Goal: among 10 crystals with the rock-salt structure that contain nitrogen, find one with a lattice parameter a of 4.71 Å (tolerance 0.02 Å). Each candidate is calculated separately in UPET 0.3.1 at the PET-MAD-S 1.6 level. Already available for all candidates is the mean atomic mass:

| candidate | mean atomic mass (u) |
|---|---|
| ZrN | 53 |
| TiN | 31 |
| VN | 32 |
| MoN | 55 |
| NbN | 53 |
| LuN | 94 |
| TaN | 97 |
| TcN | 56 |
| GaN | 42 |
| InN | 64 |

Earlier results for crystals with the rock-salt structure that contain nitrogen show that those with a higher mean atomic mass mostly have a larger lattice parameter a. This guides the choice. Starting with TiN, the lattice parameter a comes out at 4.24 Å. The result lies below the target. The next candidate therefore has a higher mean atomic mass: LuN, at 94 u, which gives 4.71 Å. Match found. The search ends with this crystal.